The question here is which biaxial strain in the (001) plane brings the density of SnSiO4 (Pc) to 3.17 g/cm³, within 0.01 g/cm³. We answer it with PBEsol calculations in VASP. The choice is limited to the settings that can actually be calculated, namely 0, +1.5, +3 and +4.5 %.

A first calculation at 0 % yields 3.37 g/cm³. With the current value too high, we can use a simple physical fact. Stretching a crystal usually lowers its density. Following this, the search moves to +3 % and obtains 3.23 g/cm³. A linear estimate from the last two runs points to about +4.3 %. The nearest setting we can use is +4.5 %, and it gives 3.17 g/cm³. That is within the tolerance, so the search ends here after three runs.

All of the runs mentioned so far are collected below, in the order they were done.

```
strain (%)  density (g/cm³)
0                      3.37
3                      3.23
4.5                    3.17
```